Calculations with PBE in VASP were used to determine at which strain along [010] under uniaxial stress the uniaxial stress of Ta3NbO10 (Pm) came to -5.7 GPa, within 0.6 GPa. The calculations were restricted to the settings -1, -0.5, +0.5 and +1 %, and no other values were accessible.

At +1 %, the first run gave 6.2 GPa.

Because more stretching needs more tensile stress, and the value obtained so far was too high, the appropriate next setting was -0.5 %. It gave -3.1 GPa.

A linear estimate from the last two runs put the target at about -0.92 %, so the next run was made at the nearest available setting, -1 %. It gave -5.3 GPa.

That value was close enough to -5.7 GPa, and no further runs were made. In total the search took three runs.